At what pressure does the maximum zone-centre phonon frequency without LO shift of InBN2 (R3m) come to 1145.51 cm⁻¹, within 2.00 cm⁻¹? To answer this, we ran calculations with PBE in VASP at a sequence of settings. Only the settings 0, 2, 4 and 8 GPa were available for runs, and no values between them have been computed.

We began at 0 GPa and obtained 1137.04 cm⁻¹. Since the first result was too low and had come from a setting at the edge of the range, every remaining candidate lay on a single side of it. The search moved to 2 GPa, and this run gave 1145.56 cm⁻¹. The result matches the target of 1145.51 cm⁻¹ within the tolerance, and with two runs made the search was finished. An interpolation between the runs puts the setting for exactly 1145.51 cm⁻¹ at roughly 1.99 GPa.